Screening crystals of space group P-4m2 that contain phosphorus for a chosen shear modulus

Which of 13 crystals of space group P-4m2 that contain phosphorus has a shear modulus of 76.25 GPa, within 2.00 GPa? We calculate the shear modulus one candidate at a time with PET-OMat-S in UPET 0.3.1. Here is the mean nearest-neighbour distance of each candidate, taken from earlier calculations.

| candidate | mean nearest-neighbour distance (Å) |
|---|---|
| GaAlP2 | 2.383 |
| Li2CrCoP2 | 2.391 |
| B2SbP | 2.082 |
| In2SbP | 2.685 |
| Li2MnCoP2 | 2.355 |
| Li2HfCoP2 | 2.527 |
| GaInP2 | 2.450 |
| In4SbAsP2 | 2.650 |
| Al2AsP | 2.418 |
| In2AsP | 2.615 |
| In6Sb5P | 2.811 |
| GaBP2 | 2.122 |
| Ga2AsP | 2.430 |

We use a trend from earlier results for crystals of space group P-4m2 that contain phosphorus: where the mean nearest-neighbour distance is larger, the shear modulus is mostly lower.

1. The first candidate is Li2HfCoP2. Its shear modulus comes out as 29.49 GPa.
2. That falls short. A smaller mean nearest-neighbour distance should help, so we take B2SbP with 2.082 Å. It yields 100.75 GPa.
3. Since the result is too high, the next candidate has a larger mean nearest-neighbour distance: GaAlP2, at 2.383 Å, giving 48.44 GPa.
4. Too low. Next is GaBP2, whose mean nearest-neighbour distance is smaller, at 2.122 Å. The result is 75.78 GPa.

The result meets the target of 76.25 GPa, so this is our crystal.